The question is which of 10 crystals of the WC type has a mean nearest-neighbour distance of 2.699 Å, within 0.030 Å. I calculated the mean nearest-neighbour distance with LDA in Quantum ESPRESSO, one candidate at a time.

The table lists the mean atomic mass of each candidate, which was known beforehand:

<table>
<tr><th>candidate</th><th>mean atomic mass (u)</th></tr>
<tr><td>BN</td><td>12</td></tr>
<tr><td>MoN</td><td>55</td></tr>
<tr><td>WS</td><td>108</td></tr>
<tr><td>NbP</td><td>62</td></tr>
<tr><td>CdSe</td><td>96</td></tr>
<tr><td>CrN</td><td>33</td></tr>
<tr><td>VS</td><td>42</td></tr>
<tr><td>VC</td><td>31</td></tr>
<tr><td>MoP</td><td>63</td></tr>
<tr><td>CdS</td><td>72</td></tr>
</table>

The earlier results for crystals of the WC type point to a trend: a higher mean atomic mass mostly goes along with a larger mean nearest-neighbour distance. That's what guides the choice here. First up: MoP, with a mean nearest-neighbour distance of 2.426 Å. Too low means going to a higher mean atomic mass. For CdSe (mean atomic mass 96 u) the result is 2.810 Å. That's too high, so next is a crystal with a lower mean atomic mass: CdS, at 72 u. It gives 2.702 Å. It's within the tolerance, so this is the one. Total: three runs.